The aim was a minimum direct gap of 2.200 eV for Al2InN3 (P3m1), with a tolerance of 0.005 eV, reached by varying the strain along [11-20] under uniaxial stress. All runs were done in GPAW at the GLLB-SC level. The calculations used structures previously relaxed with PBE. Runs were available for 0, +1, +2 and +3 %, and only for these.

The first run, at +3 %, gave 2.138 eV.

The first run used a setting at one end of the range and gave a value that was too low. The search therefore moved to the only side left and tried +1 %, which gave 2.199 eV. This was within the tolerance, and the search ended after two runs.